Control of the minimum direct gap of Zr2SN2 (P-3m1) by biaxial strain in the (0001) plane

At which biaxial strain in the (0001) plane does the minimum direct gap of Zr2SN2 (P-3m1) reach 1.46 eV, within 0.01 eV? We answer this with LDA calculations in Elk. Before these calculations, each structure was relaxed with PBEsol. Calculations are available only at -1.5, 0, +1.5 and +3 %.

The first run, at 0 %, gives 1.55 eV. The result lies above the target. To find the direction, we calculate at +1.5 % and obtain 1.46 eV. With this result within tolerance, the search for 1.46 eV ends.